At which pressure does the density of Ti (hcp) come to 4.57 g/cm³, within 0.03 g/cm³? I tried to answer this with PBE calculations in Quantum ESPRESSO 7.5. The settings available to me were limited to 0, 4, 8, 12 and 16 GPa.

My first run, at 16 GPa, gives 5.14 g/cm³. So far the value was too high. It is well established that pressure raises the density, so the next setting to try was 12 GPa, and it gave 5.01 g/cm³. A straight line through the last two runs reaches the target at about -1.5 GPa. The nearest setting available is 0 GPa, and it gives 4.57 g/cm³. This falls within the tolerance, and I stopped there.

For completeness, here are all the runs described above, in the order I made them.

```json
[
  {"pressure (GPa)": 16, "density (g/cm³)": 5.14},
  {"pressure (GPa)": 12, "density (g/cm³)": 5.01},
  {"pressure (GPa)": 0, "density (g/cm³)": 4.57}
]
```